Tuning the minimum direct gap of SnO2 (rutile) by biaxial strain in the (001) plane

The question is which biaxial strain in the (001) plane gives SnO2 (rutile) a minimum direct gap of 2.70 eV, within 0.01 eV. Runs at several settings with HSE06@PBE in GPAW answer it. These calculations start from structures that had already been relaxed with PBEsol. For reference, the available settings are -2.4, -1.6, -0.8 and 0 %, and no others.

We begin at -0.8 %, which gives 2.78 eV. Since the result is too high and the direction is not yet known, the next run is at -2.4 %. It yields 2.95 eV. A linear estimate from the last two runs puts the target near -0.05 %. The closest setting that can be used is 0 %, and it gives 2.70 eV. The result meets the target within the tolerance, which ends the search after three runs.